**Locating a prescribed Debye temperature within a set of crystals that contain nitrogen**

Which of 13 crystals that contain nitrogen has a Debye temperature of 320 K, within 10 K? Calculations with PET-OMat-S in UPET 0.3.1 are run for one candidate at a time.

The volume per atom of every candidate is known from earlier calculations. The following table collects these values.

```json
[
  {"candidate": "Nb4BP2N (P-6m2)", "volume per atom (Å³)": 13.99},
  {"candidate": "Hf3V2CN4 (R-3m)", "volume per atom (Å³)": 10.68},
  {"candidate": "Li12MoTeN8 (P-4m2)", "volume per atom (Å³)": 10.15},
  {"candidate": "Zr3Sn3N8 (R3)", "volume per atom (Å³)": 15.89},
  {"candidate": "Hf2Nb3C2N3 (C2/m)", "volume per atom (Å³)": 11.59},
  {"candidate": "ZrWN (P3m1)", "volume per atom (Å³)": 14.04},
  {"candidate": "Hf3SiN4 (Pm-3m)", "volume per atom (Å³)": 11.53},
  {"candidate": "MgCrN2 (P6_3/mmc)", "volume per atom (Å³)": 8.62},
  {"candidate": "Sc2InN3 (I4/mmm)", "volume per atom (Å³)": 12.06},
  {"candidate": "ScGa2N3 (P6_3mc)", "volume per atom (Å³)": 12.74},
  {"candidate": "Ta2Mo3CN4 (P3m1)", "volume per atom (Å³)": 10.56},
  {"candidate": "Ga6PN5 (P31m)", "volume per atom (Å³)": 13.04},
  {"candidate": "Zr3HfAl4N8 (P-3m1)", "volume per atom (Å³)": 10.61}
]
```

Earlier results for crystals that contain nitrogen show that the volume per atom and the Debye temperature mostly move in opposite directions. This trend guides the choice of candidates. Hf2Nb3C2N3 is calculated first. The result is 541 K. The value exceeds the target, so the search moves to a larger volume per atom. The next candidate, ZrWN, has 14.04 Å³. It yields 387 K. A straight line through the last two results puts the target at a volume per atom of about 15.11 Å³. Of the remaining candidates, Zr3Sn3N8 comes nearest, with 15.89 Å³. It gives 324 K. This is the crystal that was looked for. No further candidate needs to be examined.